The question here is which of 12 sheets that contain phosphorus has an ionisation energy of 4.98 eV, to within 0.04 eV. I calculated the ionisation energy of the candidates one after another with rev-vdW-DF2, using VASP 6.6.1.

Earlier calculations provide the band gap for each of the candidates. These values are collected in the table below.

```
candidate                form  band gap (eV)
GePbPBr          single layer            0.8
CrAgP2Se6            2 layers            0.7
GeSnPCl              2 layers            1.0
SnPHO3               2 layers            3.7
SnPS3                3 layers            1.6
CoAs2PCl2            2 layers            0.2
NiPO3                2 layers            0.7
ZnPS3            single layer            2.1
MnSnP2S6         single layer            1.1
CdSnP2S6             2 layers            1.6
CdPSe3               2 layers            1.2
BP         parallel, B over B            0.3
```

For sheets that contain phosphorus, previous results indicate that the ionisation energy is mostly higher when the band gap is larger. This guided my selection.

The search opened with GeSnPCl, which yielded 5.74 eV. Since the result is above the target, the next candidate was BP, with a smaller band gap of 0.3 eV. This gave 4.98 eV. This crystal is therefore the one I was looking for.